**MgTe (rock salt): finding the biaxial strain in the (001) plane that gives the wanted mean nearest-neighbour distance**

The task is to find the biaxial strain in the (001) plane that brings the mean nearest-neighbour distance of MgTe (rock salt) to 2.957 Å, within 0.001 Å. Calculations with r2SCAN in GPAW answer it. We restrict the search to 0, +0.5, +1 and +1.5 %, since the setup allows runs at these settings only.

Our first run uses 0 % and returns 2.974 Å. At the outermost setting the first run gives a value that is too high. The remaining candidates all lie on one side, and the next run, with +0.5 %, gives 2.966 Å. The last two runs define a straight line that meets the target at roughly +1.06 %. We take +1 %, the nearest available setting, and obtain 2.957 Å. The value is close enough to 2.957 Å, so no further runs follow.

For reference, the table below gives each run described so far, in the order of execution.

```
strain (%),mean nearest-neighbour distance (Å)
0,2.974
0.5,2.966
1,2.957
```